At which biaxial strain in the (0001) plane does the volume per atom of Al4TeSe2S (P3) reach 25.572 Å³, within 0.060 Å³? Calculations with PBE+D3(BJ) in VASP are used to answer this question. Calculations are available only at the following settings: -1, 0, +1 and +2 %.

Starting at 0 % gives a value of 25.210 Å³.

It is well established that stretching a crystal usually gives it more volume. As the current result was too low, the setting +1 % was the sensible next choice, and it returned 25.587 Å³. The value is acceptably close to 25.572 Å³, and no further runs are required.